Films that contain indium: locating a crystal with a chosen band gap

We search 12 films that contain indium for a band gap of 0.25 eV. The tolerance is 0.06 eV. Candidates are calculated one after the other with PBE in the unnamed plane-wave code.

The table lists the mean nearest-neighbour distance of each candidate, taken from earlier calculations.

```
candidate,crystal structure,film,mean nearest-neighbour distance (Å)
InPd2Sb(100),Pmma,7.9 Å,2.71
InSb(100),I-4m2,17.9 Å,3.04
In4CuAg(100),I422,13.7 Å,2.81
Sc3In2N5(001),–,"11 Å, In at the surface",2.25
In4AuPt(11-20),R-3m,4.6 Å,2.79
AlInP2(11-20),R3m,16.2 Å,2.42
GaIn4Bi3As2(100),I-4m2,6.9 Å,2.77
Al2GaIn2P5(11-20),R3m,8.0 Å,2.39
GaIn2As2N(100),Imm2,7.8 Å,2.20
AlIn4Sb3N2(11-20),R3m,4.1 Å,2.34
GaIn5As6(010),Cm,19.5 Å,2.60
AlInO3(11-20),R3m,8.2 Å,1.90
```

The choice follows a trend from earlier results for films that contain indium: where the mean nearest-neighbour distance is larger, the band gap is mostly smaller.

The search begins with InSb(100), which gives 0.00 eV. Since this is too low, a crystal with a smaller mean nearest-neighbour distance is taken next: In4CuAg(100), with a mean nearest-neighbour distance of 2.81 Å, which gives 0.00 eV. Since the value is too low, we try InPd2Sb(100). Its mean nearest-neighbour distance of 2.71 Å is smaller. The result is 0.00 eV. Below the target, the search moves to a smaller mean nearest-neighbour distance and takes GaIn5As6(010) (2.60 Å). This gives 0.27 eV. It meets the target within the tolerance. The search ends after four runs.